## Finding a crystal with a given band gap among crystals of four elements

The question was which of 9 crystals of four elements has a band gap of 5.61 eV, within 0.20 eV. The band gap was calculated with HSE06@PBE in GPAW 26.7.0, for one candidate at a time. The calculations were done on structures that had previously been relaxed with PBE. The following table lists the mean atomic mass of each candidate, as already known:

\begin{tabular}{lrr}
\hline
candidate & structure & mean atomic mass (u) \\
\hline
Li4H3ClO3 & P2\_1/m & 10 \\
MgBe2Pb2S5 & C2/m & 62 \\
Cd6Te3Se2S & Cm & 104 \\
Y2NbBiO7 & Imma & 54 \\
HgSnPb4S6 & P-3m1 & 112 \\
Cs2PtI3Cl3 & R3m & 105 \\
CsRbLu2Se4 & P-1 & 111 \\
KAs4BrO6 & P6/mmm & 43 \\
Ba2H3NO6 & P-62m & 32 \\
\hline
\end{tabular}

The candidates were chosen with the help of earlier results for crystals of four elements, in which a higher mean atomic mass mostly goes together with a smaller band gap.

A value of 0.96 eV was obtained for Cd6Te3Se2S, the first candidate.

To bring the result up, Ba2H3NO6 was taken next, as its mean atomic mass of 32 u is lower. It gave 4.76 eV.

The last two results, joined by a straight line, reach the target at a mean atomic mass of about 16 u. The candidate nearest to this, Li4H3ClO3 (10 u), gave 6.41 eV.

No crystal meeting the criteria was identified in three runs. A mean atomic mass in the range 10 u to 32 u is indicated by the results and by the rule used for the search, but no candidate that has not yet been tried lies in that range. The best result, 6.41 eV, was obtained for Li4H3ClO3.